We search for the biaxial strain in the (001) plane that brings the volume per atom of MnAu2 (I4/mmm) to 16.266 Å³, allowing 0.020 Å³, using vdW-DF-cx in SIESTA. Calculations can be done at 0, +0.8, +1.6 and +2.4 % only, which sets the resolution of the answer.

At 0 %, the first result is 16.152 Å³. The current result is too low, and stretching a crystal usually gives it more volume. The search accordingly continues with +1.6 % and obtains 16.370 Å³. The straight line through the last two results meets the target at roughly +0.84 %. Running at the nearest setting, +0.8 %, gives 16.259 Å³. With this, the target is met and the search is complete.

Below, the runs described above are listed in the sequence in which they were made.

```
strain (%)  volume per atom (Å³)
0                         16.152
1.6                       16.370
0.8                       16.259
```